Task: find the pressure that gives I (I4/mmm) a Fermi velocity of 12.772 ×10⁵ m/s, within 0.040 ×10⁵ m/s. The answer comes from GAM calculations done in VASP. The structures were relaxed with a different method, r2SCAN+D3(BJ), before these calculations. A run can be set up at 0, 2, 4 and 6 GPa, but not at any other setting.

The search starts at 2 GPa. The result is 12.296 ×10⁵ m/s. The result is too low, but a single run does not show the direction. The next run, at 4 GPa, gives 12.560 ×10⁵ m/s. A linear estimate from the last two runs points to about 5.6 GPa. The closest setting on offer is 6 GPa. It gives 12.786 ×10⁵ m/s. This is within tolerance: 12.786 ×10⁵ m/s at 6 GPa. The search stops here, after three runs.